Finding a target maximum gap near the Fermi level among bromine-doped crystals that contain oxygen

The aim was to find, among 10 bromine-doped crystals that contain oxygen, one whose maximum gap near the Fermi level is 1.037 eV to within 0.100 eV. I used r2SCAN in VASP 6.6.1 and calculated one candidate at a time.

I start from the changes in volume per atom obtained in earlier calculations, which the table below gives for each candidate.

```
candidate   crystal structure                      defect  change in volume (%)
NaLaZr2O6                Imm2  Br-doped, cell of 30 atoms                   3.6
MgO2                     Pa-3  Br-doped, cell of 48 atoms                   4.4
CrIn2TeO8                Cmmm  Br-doped, cell of 24 atoms                   5.3
TiGa4O8                  C2/m  Br-doped, cell of 26 atoms                   8.2
Ba5Ta4O15               P-3m1  Br-doped, cell of 24 atoms                   7.4
CaH2CClO3                C2/m  Br-doped, cell of 32 atoms                   1.4
MnH4Cl2O2                C2/m  Br-doped, cell of 36 atoms                   1.9
LiNbO2               P6_3/mmc  Br-doped, cell of 32 atoms                  30.3
Mg3In2SiO8                 Cm  Br-doped, cell of 28 atoms                  12.1
CdHClO                 P6_3mc  Br-doped, cell of 32 atoms                   1.2
```

I relied on a trend seen in earlier results for bromine-doped crystals that contain oxygen: where the change in volume per atom is larger, the maximum gap near the Fermi level mostly falls.

1. I started with Br-doped TiGa4O8, which gives 2.770 eV.
2. Since the result is too high, the next candidate has a larger change in volume per atom. I chose Br-doped Mg3In2SiO8 (12.1 %), which gives 1.957 eV.
3. Too high, so I looked for a larger change in volume per atom and took Br-doped LiNbO2 (30.3 %). The result is 0.556 eV.

After three runs, the search ends without a match. From the results so far and the rule that guided the search, I expected the wanted crystal to have a change in volume per atom between 12.1 % and 30.3 %, but none of the untried candidates falls in that range. The closest result was that of Br-doped LiNbO2, at 0.556 eV.